I wanted to find which of 16 crystals of space group I4/mmm has a maximum zone-centre phonon frequency without LO shift of 1667.78 cm⁻¹, within 10.00 cm⁻¹, calculating the maximum zone-centre phonon frequency without LO shift for one candidate at a time with PBEsol in GPAW. The table below lists the mean atomic mass of each candidate, which was already known.

| candidate | mean atomic mass (u) |
|---|---|
| Hf2Ag | 155.0 |
| Ag5Au4 | 147.5 |
| ZrPb3 | 178.2 |
| Mg3H2Cl4 | 24.1 |
| MgPb2SeS2 | 97.0 |
| ScGa4Mo2 | 73.7 |
| LuRu2Si2 | 86.7 |
| Ca4Sb2O | 60.0 |
| Zn2Au | 109.2 |
| NbAl3 | 43.5 |
| Hf2Au | 184.7 |
| K2CaF4 | 27.8 |
| KCu2Se2 | 64.8 |
| SrCa2F6 | 31.3 |
| Hf4P4C | 94.4 |
| CuAgSn | 96.7 |

Among crystals of space group I4/mmm, earlier results indicate that a higher mean atomic mass usually comes with a lower maximum zone-centre phonon frequency without LO shift. This tells me which candidate to try.

I started with SrCa2F6 and obtained 403.81 cm⁻¹. To bring the value up, I picked Mg3H2Cl4, with a lower mean atomic mass (24.1 u), and got 1671.31 cm⁻¹. That matches the target of 1667.78 cm⁻¹ within the tolerance, so this is the crystal I was after.